The question is which of 12 crystals of space group I-42d has a Young's modulus of 182.3 GPa, within 9.0 GPa. We calculate the Young's modulus with MACE-MPA-0 in MACE, one candidate at a time. From earlier calculations, we already know the volume per atom of each candidate:

| candidate | volume per atom (Å³) |
|---|---|
| Mg2GeO4 | 12.6 |
| AlAgO2 | 13.2 |
| TaNbGa2O8 | 12.6 |
| ZnSnAs2 | 26.2 |
| MgSiAs2 | 24.0 |
| Al2TeC | 18.8 |
| LiGaS2 | 20.6 |
| BeGeN2 | 9.5 |
| BePbN2 | 12.0 |
| CdSnAs2 | 29.4 |
| GeS2 | 25.3 |
| B2TeC | 11.9 |

Among crystals of space group I-42d, a larger volume per atom has mostly gone with a lower Young's modulus in earlier results, so we can use the volume per atom as a guide.

1. Let's begin with B2TeC. Its Young's modulus is 265.6 GPa.
2. Too high. We go to a larger volume per atom and take Al2TeC, whose volume per atom is 18.8 Å³. That gives 108.0 GPa.
3. If we draw a straight line through the last two points, the target sits at a volume per atom near 15.5 Å³. The closest remaining candidate is AlAgO2, at 13.2 Å³, which gives 63.5 GPa.
4. Against what the rule of thumb suggests, AlAgO2 takes us further from the target, which shows the volume per atom isn't the whole story. Since that's too low, we look for a smaller volume per atom. For BePbN2 the volume per atom is 12.0 Å³, and the result is 183.7 GPa.

This is close enough to the target of 182.3 GPa, so the search can stop with this crystal.